For HfO2 (P4_2/nmc), we searched for the biaxial strain in the (001) plane that brings the density to 10.816 g/cm³, allowing a deviation of 0.020 g/cm³, using LDA as implemented in VASP 6.6.1. Runs are available at 0, +0.75, +1.5 and +2.25 % and at no other settings.

Our first calculation was done at 0 %. It yields 11.072 g/cm³. The value so far is too high. Since stretching a crystal usually lowers its density, the next run moved to +1.5 %, which gave 10.811 g/cm³. That result lies within the tolerance, and no further runs were needed. The search took two runs in total.